For Al2CoRu (P4/mmm), the question was at which thickness of a film with (110) faces its density of states near the Fermi level would equal 0.99 states/eV per atom, to within 0.02 states/eV per atom. Runs with LDA in SIESTA were made to answer it. Prior to these calculations, PBEsol had been used to relax the crystal structures. Runs could be performed only at 4.1, 6.2, 8.2 and 10.3 Å.

At 10.3 Å, the first run gave 0.86 states/eV per atom. Since the first run was at the limit of the range and gave too low a value, every remaining candidate lay on one side of it. The following run used 8.2 Å and returned 1.00 states/eV per atom. This met the target: at 8.2 Å, the result was 1.00 states/eV per atom.